**Finding the strain along [0001] under uniaxial stress that gives AuPdSn2 (P-3m1) a chosen mean nearest-neighbour distance**

For AuPdSn2 (P-3m1), the mean nearest-neighbour distance depends on the strain along [0001] under uniaxial stress. The search seeks a mean nearest-neighbour distance of 2.7980 Å, within 0.0005 Å. The calculations use GPAW 26.7.0 with PBE. Runs can be made at -1, 0, +1 and +2 % only.

A first calculation at +2 % yields 2.8020 Å.
The last result was too high. In general, stretching a crystal usually moves its atoms apart. This led to +1 % as the next setting, with a result of 2.8018 Å.
The target is still further on. The next run is made at 0 %. It gives 2.7980 Å.
This is within the tolerance, and the search ended.